# Lattice parameter c of BaSrHf2O6 (P4/mmm) as a function of pressure

The pressure at which BaSrHf2O6 (P4/mmm) has a lattice parameter c of 8.1452 Å (tolerance 0.0060 Å) is determined from a series of r2SCAN calculations with VASP 6.6.1. Calculations are available only at 0, 3, 6 and 9 GPa.

Run 1: 0 GPa, result 8.2684 Å. The result is too high. The next setting, 3 GPa, was taken on the side indicated by the fact that pressure usually shortens the lattice parameters. It gave 8.2235 Å. A straight line through the last two runs reaches the target at about 8.2 GPa. The nearest available setting is 9 GPa, which gives 8.1425 Å. This is within the tolerance of the target, and the search ends.